### Search among point defects in crystals that contain oxygen for a target defect formation energy

The question is which of 11 point defects in crystals that contain oxygen has a defect formation energy equal to 13.1 eV to within 0.5 eV. Candidates are calculated one after another with PET-OMat-S, using UPET 0.3.1.

Values of outward shift of the neighbours for all candidates are available from earlier calculations and are given in the table.

| candidate | crystal structure | defect | mean outward shift of neighbours (Å) |
|---|---|---|---|
| BaTiO3 | P4mm | Ba vacancy, −1% biaxial strain in the (001) plane, cell of 39 atoms | 0.05 |
| CdAg2O4 | I4_1/amd | Ag vacancy, cell of 27 atoms | 0.16 |
| GaIn3Cu4O8 | P-3m1 | In vacancy (site 2 of 2), cell of 47 atoms | 0.26 |
| MgAlInO4 | R3m | In-on-Mg antisite, cell of 28 atoms | 0.10 |
| Li2TaNbO6 | Amm2 | Li vacancy, cell of 29 atoms | 0.15 |
| LaYCuO4 | I4mm | La vacancy, cell of 34 atoms | 0.11 |
| Sr2HfTiO6 | I4/m | Hf-on-Ti antisite, cell of 40 atoms | 0.07 |
| Ag2O3 | Fdd2 | O vacancy (3-fold site), cell of 29 atoms | 0.02 |
| HfO2 | P4_2/nmc | Hf vacancy, cell of 23 atoms | 0.18 |
| TiZn2O4 | P4_322 | Ti vacancy, cell of 27 atoms | 0.27 |
| Mg2ZnO3 | P-3m1 | Zn-on-Mg antisite, cell of 24 atoms | 0.03 |

For point defects in crystals that contain oxygen, earlier results indicate that outward shift of the neighbours and defect formation energy mostly rise together: a larger outward shift of the neighbours goes with a higher defect formation energy. This relation is used to select candidates.

Run 1, the Li vacancy in Li2TaNbO6: 4.5 eV. To raise the result, the In vacancy in GaIn3Cu4O8 is chosen, whose outward shift of the neighbours is larger (0.26 Å). Its value is 5.8 eV. Below target. Selecting a larger outward shift of the neighbours: the Ti vacancy in TiZn2O4, outward shift of the neighbours 0.27 Å, result 13.1 eV. This crystal meets the criterion, which concludes the search.